Which of the crystals of space group I-42m that contain sulfur has the required static permittivity

The task is to find which of 10 crystals of space group I-42m that contain sulfur has a static permittivity of 8.2, within 0.1. The static permittivity is computed with r2SCAN in the unnamed code, one candidate at a time.

From earlier calculations, the band gap of each candidate is already known:

```
candidate  band gap (eV)
MgCd3S4              2.1
GaCd2AgS4            1.5
Be2GaCuS4            2.5
Ca2AlAgS4            2.4
Be2InCuS4            2.1
ZnCd3S4              1.7
Be2AlCuS4            2.6
Sc2CuAgS4            1.6
Zn2GaAgS4            2.0
KMg2GaS4             3.4
```

For crystals of space group I-42m that contain sulfur, previous results indicate that the static permittivity mostly falls as the band gap rises: a larger band gap tends to mean a lower static permittivity. The choice of candidate follows this trend.

The first candidate is Zn2GaAgS4, and its static permittivity comes out at 8.8. Too high. We move to a crystal with a larger band gap, namely Ca2AlAgS4 (2.4 eV), which gives 7.1. The result falls short, so we pick MgCd3S4, with a smaller band gap of 2.1 eV. Its result is 8.2. That result is within the tolerance, so this crystal is the one sought.